Screening crystals of space group Pmmm that contain carbon by formation energy

Target: a formation energy of -0.829 eV/atom, tolerance 0.060 eV/atom, among 13 crystals of space group Pmmm that contain carbon. The calculations use r2SCAN in VASP and treat one candidate at a time. From earlier calculations, the candidates have the following mean nearest-neighbour distances:

\begin{tabular}{lr}
\hline
candidate & mean nearest-neighbour distance (Å) \\
\hline
ZrHf3PC3 & 2.344 \\
ZrNb3C4 & 2.249 \\
ZrHf3C3O & 2.279 \\
ZrTa3C4 & 2.242 \\
Ta3VC4 & 2.181 \\
ZrHf3C4 & 2.320 \\
Mg2Co3Ni3C2 & 2.024 \\
Ta3WC4 & 2.215 \\
TiVC2 & 2.089 \\
HfTi3C2N2 & 2.154 \\
ZrHf3C3N & 2.304 \\
HfTi3C4 & 2.156 \\
ZrHf3AsC3 & 2.353 \\
\hline
\end{tabular}

In crystals of space group Pmmm that contain carbon, a larger mean nearest-neighbour distance usually comes with a lower formation energy, according to earlier results. The search relies on this.

We start with Ta3VC4. Its formation energy comes out as -0.664 eV/atom. That is too high, so the next candidate has a larger mean nearest-neighbour distance: Ta3WC4, at 2.215 Å. It gives -0.480 eV/atom. Contrary to the guide, the result for Ta3WC4 drifts from the target. The mean nearest-neighbour distance is only part of the picture. Since the value is too high, we choose ZrHf3C3O, whose mean nearest-neighbour distance is larger at 2.279 Å. Its result is -1.623 eV/atom. The linear estimate from the last two results is a mean nearest-neighbour distance of about 2.235 Å. The nearest remaining candidate is ZrTa3C4, at 2.242 Å, which gives -0.826 eV/atom. This crystal meets the target of -0.829 eV/atom. The search ends after four runs.